## Determination of the biaxial strain in its plane at which SnSeS (single layer) attains a specified band gap

This record addresses the following question: at which biaxial strain in its plane does the band gap of SnSeS (single layer) reach 1.894 eV, within 0.010 eV? The answer is determined by calculations with HSE06@PBE in GPAW. The geometries used here were obtained from an earlier relaxation with PBEsol. Calculations are available only at the following settings: 0, +1.2, +2.4 and +4.8 %.

The run at 0 %, the first of the series, gives 1.655 eV. A value that is too low at the outermost setting leaves only one direction open. This was the outcome of the first run, and the search continued with +2.4 %, which gave 1.804 eV.

From the last two points, a linear estimate puts the target at roughly +3.8 %. The nearest setting is +4.8 %, where the result is 1.898 eV. With this result the target of 1.894 eV is met within the tolerance, and the search ends.

A complete list of the runs described above follows, arranged in the order of execution.

```
strain (%)  band gap (eV)
0                   1.655
2.4                 1.804
4.8                 1.898
```